## Ta2Co3Mo3 (Amm2): setting the lattice parameter a through the choice of pressure

The question is at which pressure the lattice parameter a of Ta2Co3Mo3 (Amm2) reaches 4.3708 Å, within 0.0030 Å. I approached it with PET-OMat-S calculations in UPET 0.3.1. No settings other than 0, 2.5, 5, 7.5 and 10 GPa can be used for the runs.

At 0 GPa, the calculation gives 4.3849 Å. At this point the result is too high. It is known that pressure usually shortens the lattice parameters, so the search moves to 2.5 GPa. This gives 4.3695 Å. The result is within the tolerance, which ends the search after two runs.